For PbTe (rock salt), which biaxial strain in the plane normal to [111] gives a shortest interatomic distance of 3.202 Å within 0.001 Å? Calculations with LDA in the unnamed code answer this. We can run at -1.25, -0.42, 0, +1.25 and +1.67 % and at no other setting.

Start at 0 %. Result: 3.190 Å.

Current result: too low. From physics, stretching a crystal usually moves its atoms apart. So the search moves to +1.67 %. Result: 3.206 Å.

A straight line through the last two runs reaches the target at about +1.25 %. The nearest available setting is +1.25 %. It gives 3.202 Å.

That meets the target of 3.202 Å within the tolerance. No further runs are needed.

Table of all runs, in the order performed:

| strain (%) | shortest distance (Å) |
|---|---|
| 0 | 3.190 |
| 1.67 | 3.206 |
| 1.25 | 3.202 |